For GaN (zinc blende), the biaxial strain in the (001) plane is sought at which the density equals 6.149 g/cm³ within a tolerance of 0.006 g/cm³. The calculations use Tersoff in LAMMPS. At settings other than -0.75, 0, +0.75 and +1.5 %, no runs could be done.

At 0 %, the first calculation yields 6.109 g/cm³. It is known that stretching a crystal usually lowers its density. With the current value too low, the search therefore moves to -0.75 %, where the result is 6.147 g/cm³. This result is close enough to the target of 6.149 g/cm³, so the search stops here, after two runs in total.